### Biaxial strain in the (110) plane as a means of setting the maximum zone-centre phonon frequency without LO shift of TaC (rock salt)

For TaC (rock salt), the question is which biaxial strain in the (110) plane brings the maximum zone-centre phonon frequency without LO shift to 623 cm⁻¹, within 3 cm⁻¹. This is answered by calculations with HSE06 in the unnamed plane-wave code. Runs are limited to -1.5, -1, -0.5 and 0 %, and no intermediate settings are available.

Starting at 0 %, we obtain 570 cm⁻¹.

A value that is too low at the outermost setting leaves only one direction for the search. The next run therefore used -0.5 %, and the value obtained was 588 cm⁻¹.

Drawing a straight line through the two most recent points gives about -1.47 % for the target. The closest setting we can use is -1.5 %, and it yields 623 cm⁻¹.

The target value is thus reached within the tolerance, and the search ends at this point.

The table below gives the complete set of runs described here, in chronological order.

```json
[
  {"strain (%)": 0, "max. phonon at Γ, no LO shift (cm⁻¹)": 570},
  {"strain (%)": -0.5, "max. phonon at Γ, no LO shift (cm⁻¹)": 588},
  {"strain (%)": -1.5, "max. phonon at Γ, no LO shift (cm⁻¹)": 623}
]
```